Which of 12 crystals of space group R-3 that contain oxygen has a minimum direct gap of 2.280 eV, within 0.100 eV? The minimum direct gap is calculated with LDA in GPAW 26.7.0, one candidate at a time. The structures used here had been relaxed with PBEsol in a previous step. The known mean atomic mass of the candidates is as follows.

| candidate | mean atomic mass (u) |
|---|---|
| NaNbO3 | 32.8 |
| TaHO3 | 46.0 |
| CdSnO3 | 55.8 |
| CaCdC2O6 | 27.3 |
| MgSnO3 | 38.2 |
| CaZnC2O6 | 22.5 |
| LiTaO3 | 47.2 |
| GaInO3 | 46.5 |
| TiZnO3 | 32.2 |
| TiGeO3 | 33.7 |
| Sr2TaBiO6 | 66.1 |
| NaSbO3 | 38.5 |

The choice is guided by earlier results for crystals of space group R-3 that contain oxygen, in which a higher mean atomic mass mostly coincides with a smaller minimum direct gap.

We start with CaCdC2O6, which gives 4.277 eV. The value is too high, so we turn to LiTaO3, whose mean atomic mass is higher at 47.2 u. Its result is 4.388 eV. Against the rule of thumb, the value for LiTaO3 departs from the target. The mean atomic mass is therefore only a partial guide, and the search continues. Being above the target, this calls for a higher mean atomic mass. Sr2TaBiO6, at 66.1 u, gives 2.284 eV. The crystal matches the target value 2.280 eV within the tolerance, which ends the search.